At which pressure does the lattice parameter c of RbIn2AgBr8 (P-1) reach 7.2699 Å, within 0.0300 Å? Calculations with r2SCAN in VASP answer this. Calculations are available only at the following settings: 0, 1, 2 and 4 GPa.

A first calculation at 0 GPa yields 7.6318 Å.

The value so far is too high. Since pressure usually shortens the lattice parameters, the next run moves to 2 GPa, which gives 7.2602 Å. Here the result meets the tolerance, and the search ends.